**Finding the strain along [110] under uniaxial stress at which ZrHfTi2O8 (P422) reaches a chosen minimum direct gap**

This part asks at which strain along [110] under uniaxial stress the minimum direct gap of ZrHfTi2O8 (P422) comes to 4.507 eV, with a tolerance of 0.009 eV. To answer this, calculations were run with HSE06 in VASP 6.6.1. The crystal structures used here had been relaxed beforehand with a different method, r2SCAN. No settings other than -4.5, -3, -1.5 and 0 % can be used in the calculations.

At 0 %, the first calculation gives 4.684 eV. Since the first result was too high and it came from the setting at the very end of the range, the search had to move in the only direction left. This led to -1.5 %, which gave 4.619 eV.

A straight line through the last two runs reaches the target at about -4.1 %. The nearest setting available is -4.5 %, which gives 4.503 eV. Since this lies within the tolerance, no further runs are needed.